Pressure as a control on the lattice parameter b of ScInSi2O7 (C2)

At which pressure would the lattice parameter b of ScInSi2O7 (C2) come to 8.43 Å, within 0.02 Å? We answered this with PBEsol runs in GPAW. Runs were possible only at 0, 3, 6 and 12 GPa.

Starting at 0 GPa, we obtained 8.58 Å. The value was too high. Since pressure usually shortens the lattice parameters, the next run used 3 GPa, which gave 8.51 Å. A linear estimate from the last two runs put the target near 6.4 GPa, so we ran at 6 GPa, the closest setting available. It gave 8.44 Å. That result lay close enough to the target of 8.43 Å, so no further runs were made.

All runs are collected in the following table in the order they were carried out.

| pressure (GPa) | b (Å) |
|---|---|
| 0 | 8.58 |
| 3 | 8.51 |
| 6 | 8.44 |